Target volume per atom for La2Al3In (Pmm2): a search over the biaxial strain in the (001) plane

The aim here is to find the biaxial strain in the (001) plane that gives La2Al3In (Pmm2) a volume per atom of 24.77 Å³ within 0.07 Å³. All calculations were done with PBEsol in the unnamed plane-wave code. Only -2, -1, 0, +1 and +2 % can be used as settings.

I started at 0 %, which gives 24.35 Å³.

The value so far is too low. Since stretching a crystal usually gives it more volume, I moved to +1 %, which gave 24.72 Å³.

This is within the tolerance of the target, so I stopped the search here.